The question here is at which biaxial strain in the (0001) plane the volume per atom of TiMn2 (P6_3/mmc) reaches 12.29 Å³, within 0.02 Å³. I answered it with PBEsol calculations in VASP. Keep in mind that we can run it at -2, -1, 0, +1 and +2 %, and at no other setting.

The first run was at 0 %, with a result of 12.16 Å³. The value so far is too low. Since stretching a crystal usually gives it more volume, the next setting belongs on the side that corrects this, so I tried +1 %, which gives 12.29 Å³. That meets the target within the tolerance, so there was no need to go further. In all, the search used two runs.